## Search for the share of Se replaced by S that gives PbSe (rock salt) a target bulk modulus

For PbSe (rock salt), the share of Se replaced by S is varied until the bulk modulus equals 47.50 GPa within 0.40 GPa. All runs use SevenNet-0 in SevenNet. The available settings are limited to 0, 25, 50, 75 and 100 %.

The search begins at 75 %, which gives 48.41 GPa. This is too high. With one run, the direction is not yet known, so a second run is made at 50 %, giving 46.51 GPa. The results of 50 % and 75 %, two neighbouring settings, lie on either side of 47.50 GPa. Neither is within the tolerance, so no setting is found. The nearer result is that of 75 %, 48.41 GPa. Interpolating linearly gives an estimate of about 63 %.